This record addresses the following question: at which pressure does the volume per atom of Ba2NbInO6 (P4/mmm) reach 14.5 Å³, within 0.1 Å³? The answer is determined by calculations with PBE in GPAW. The search is restricted to the computed settings, namely 0, 3, 6 and 12 GPa.

The first run, at 0 GPa, gives 14.8 Å³. As pressure lowers the volume per atom, and the value obtained so far was too high, the search continued with 6 GPa. The result was 14.2 Å³.

A straight line through the last two runs reaches the target at about 3.0 GPa. The nearest available setting is 3 GPa, which gives 14.5 Å³. The search therefore ends, having required three runs in total.